The aim is to find the biaxial strain in the (0001) plane at which MoSe2 (R3m) has a band gap of 1.076 eV, to within 0.006 eV. Calculations use G0W0@PBE in VASP 6.6.1. Relaxation of the structures was done earlier with PBE+D3(BJ), not with the method used here. The available settings are -3, -2, -1 and 0 %. No other settings can be run.

The search begins at 0 %, which gives 1.040 eV. The first run was at an end of the available range, and the result came out too low. This leaves settings on one side only. The next choice is -1 %, which gives 1.079 eV. This lies within the tolerance. The search stops here, after two runs. An interpolation between runs puts the exact value of 1.076 eV at about -0.92 %.